Density among crystals of space group R-3m

The target is a density of 15.9 g/cm³, within 0.3 g/cm³, among 10 crystals of space group R-3m. Each candidate is calculated in turn with EAM, using LAMMPS 22 Jul 2025.

The mean atomic mass of each candidate is already known:

| candidate | mean atomic mass (u) |
|---|---|
| TiW4 | 156.65 |
| ReW4 | 184.31 |
| Co2NiCu | 60.03 |
| TiTa3 | 147.68 |
| Al2Ni5Pt | 67.81 |
| Ni3Au | 93.26 |
| FeAg | 81.86 |
| Fe2Ni2Pt | 84.83 |
| FeCo2Ni | 58.10 |
| Zr2Co3Ni | 69.66 |

Within crystals of space group R-3m, earlier results link a higher mean atomic mass to a higher density in most cases, which guides the choice of candidates.

A first calculation, for Fe2Ni2Pt, yields 12.0 g/cm³. Since the result falls short of the target, TiTa3 follows, its mean atomic mass being higher at 147.68 u. The result is 13.7 g/cm³. The value is below the target. A candidate with a higher mean atomic mass, ReW4 at 184.31 u, gives 20.1 g/cm³. On a straight line through the previous two results, the target falls at a mean atomic mass of about 160.27 u. Next is TiW4 (156.65 u), giving 16.0 g/cm³. Here the crystal that was looked for is found, and no further candidates are needed.